We looked for the strain along [1-100] under uniaxial stress that brings the maximum zone-centre phonon frequency without LO shift of TaN (WC type) to 520 cm⁻¹, with a tolerance of 1 cm⁻¹, using PET-OMat-S in UPET 0.3.1. The runs were limited to 0, +0.75, +1.5 and +2.25 %, so no other settings were available to us.

The run at 0 % comes out at 530 cm⁻¹. The value from the first run, at the extreme setting, was too high. With only one direction left to go, we moved on to +1.5 %. This run gave 523 cm⁻¹. A straight line through the last two runs reaches the target at about +2.14 %. The nearest setting we can use is +2.25 %, and it gives 520 cm⁻¹. This meets the target of 520 cm⁻¹ within the tolerance, which ends the search.